# Finding the biaxial strain in the (0001) plane that gives IrRu (P-3m1) a target density

At what biaxial strain in the (0001) plane does the density of IrRu (P-3m1) come to 17.759 g/cm³, within 0.040 g/cm³? To find out, we ran r2SCAN calculations in GPAW 26.7.0 at several settings. Because runs can only be done at -3, -2, -1 and 0 %, the question has to be settled at one of these settings.

At 0 %, the first calculation yields 17.504 g/cm³. Our current value is too low. Physics points the way here: stretching a crystal usually lowers its density. Following that, we moved to -1 % and obtained 17.739 g/cm³. With 17.739 g/cm³ at -1 %, the target of 17.759 g/cm³ is met, and the search ends after two runs.